Among 8 crystals of space group R3m, the search looks for a density of 4.74 g/cm³, allowing 0.10 g/cm³. Each candidate is calculated separately with rev-vdW-DF2 in VASP. Known beforehand for all candidates is the mean atomic mass, given here:

| candidate | mean atomic mass (u) |
|---|---|
| GaGe3BiTe6 | 114.7 |
| Al4SnC2 | 35.8 |
| MgSiAsP | 39.6 |
| Ge2As2Te4S | 93.1 |
| Ge2Bi2Te4S | 122.9 |
| In4GeC2 | 79.4 |
| Ge2Sb2Te4S | 103.5 |
| GaInSeS | 73.9 |

Earlier results for crystals of space group R3m show that those with a higher mean atomic mass mostly have a higher density. This guides the choice of candidates.

First, Al4SnC2 is calculated. Result: 3.80 g/cm³.

This is too low, so the next candidate has a higher mean atomic mass: GaInSeS, with 73.9 u. It gives 4.80 g/cm³.

The search ends with this crystal.